This section determines, by EAM calculations in LAMMPS, the strain along [100] under uniaxial stress for which the transverse strain of TiTa (Cmmm) is 0.7 %, within 0.1 %. The admissible settings for a run are limited to -2.4, -1.2, +1.2 and +2.4 %.

The first run, at +1.2 %, gives −0.5 %.
At this stage the result was too low. It is known that a crystal that is stretched in one direction usually shrinks across it. Accordingly, the search moved to −2.4 %, where the calculated value was 1.0 %.
A linear estimate from the last two runs places the target near −1.7 %. The closest available setting is −1.2 %, which gives 0.5 %.
No setting was found. The results for −2.4 % and −1.2 % enclose the target of 0.7 % without either lying within the tolerance. A straight line between them meets the target at about −1.7 %. Of the two, −1.2 % gives the nearer value, 0.5 %.